# Candidate sheets that contain gallium for a prescribed electron affinity

Out of 8 sheets that contain gallium, one is sought whose electron affinity equals 3.73 eV within 0.03 eV. The electron affinity is computed candidate by candidate with PBE0@PBE in GPAW 26.7.0. The atomic positions and cell shapes had been optimised with PBE in advance.

The table below lists the band gap for each candidate. These values come from earlier calculations.

```
candidate    band gap (eV)
GaInSe2              2.954
GaInTe2              2.671
GaTeCl               3.775
Ga2In4Se3S3          2.919
Ga3Se2S              3.446
Al2GaSe2S            3.523
GaN                  4.168
GaBi2SbTe6           1.195
```

For sheets that contain gallium, the electron affinity has mostly decreased as the band gap increased in earlier results. The choice of the next candidate follows this pattern. For the first candidate, Ga2In4Se3S3, the electron affinity is 3.98 eV. The target lies below this value. The next crystal should have a larger band gap, and Ga3Se2S, at 3.446 eV, is chosen. Its result is 3.35 eV. The last two results define a straight line that meets the target at a band gap near 3.128 eV. The candidate GaInSe2, with 2.954 eV, comes closest. The calculation gives 3.71 eV. This crystal meets the target of 3.73 eV within the tolerance. Three runs were needed in total.